Our question: at what thickness of a film with (110) faces does the band gap of GaSb (zinc blende) reach 0.938 eV, within 0.030 eV? We answer it with PBE calculations in GPAW. Our choice is limited to 4.4, 8.8, 13.2 and 17.6 Å. Any other setting is outside what we can compute.

First try: 17.6 Å. This gives 0.404 eV. The first run sat at the edge of the available settings. Its result was too low, so every remaining candidate lies on one side. We try 8.8 Å and get 0.543 eV. Right direction, too small a step. We continue to 4.4 Å. There the value is 0.942 eV. This is within the tolerance, and the search ends. In total we made three runs.